# Finding a target density among crystals of space group P4/mmm

Using GPAW with WC, candidates from 10 crystals of space group P4/mmm are calculated one by one until one has a density of 7.80 g/cm³ within 0.30 g/cm³. For guidance, the known mean atomic mass of each candidate appears in the following table.

| candidate | mean atomic mass (u) |
|---|---|
| Zr2NiAg | 87.25 |
| ZrHfN2 | 74.43 |
| SrMgF4 | 31.32 |
| HfSF2 | 62.14 |
| ZrSF2 | 40.32 |
| Al2Cu | 39.17 |
| TiMoGe4 | 72.39 |
| TiSF2 | 29.48 |
| AuSn | 157.84 |
| Mg3ZnO4 | 25.29 |

Among crystals of space group P4/mmm, earlier results show that a higher mean atomic mass mostly goes with a higher density, and the choice follows this.

First up: HfSF2, with a density of 5.01 g/cm³.

Below target, so the search moves to a higher mean atomic mass: Zr2NiAg at 87.25 u gives 8.29 g/cm³.

Drawing a straight line through the last two points suggests a mean atomic mass of roughly 83.50 u, so ZrHfN2 (74.43 u) is next. It gives 10.64 g/cm³.

This time the rule fails: ZrHfN2 moves away from the target, so more than mean atomic mass is at play. The search proceeds. With the value too high, TiMoGe4 is tried next for its lower mean atomic mass of 72.39 u. Result: 7.86 g/cm³.

This is the crystal that was looked for. It meets 7.80 g/cm³, and the search needed four runs.